Thickness of a film with (001) faces needed for a chosen mean nearest-neighbour distance in CoSi (P2_13)

For CoSi (P2_13), we look for the thickness of a film with (001) faces that brings the mean nearest-neighbour distance to 2.266 Å, to within 0.001 Å, using PBEsol calculations in VASP. For this, the options are 4.4, 6.6, 8.8 and 11 Å, with nothing outside that list.

First up is 11 Å, giving 2.291 Å. Run one used an extreme setting, and its value was too high. That leaves settings on one side only, and 6.6 Å comes next, giving 2.283 Å. Right direction, but still short of the target. The next run is further along, at 4.4 Å, and gives 2.266 Å. This result is within tolerance, and the search is done.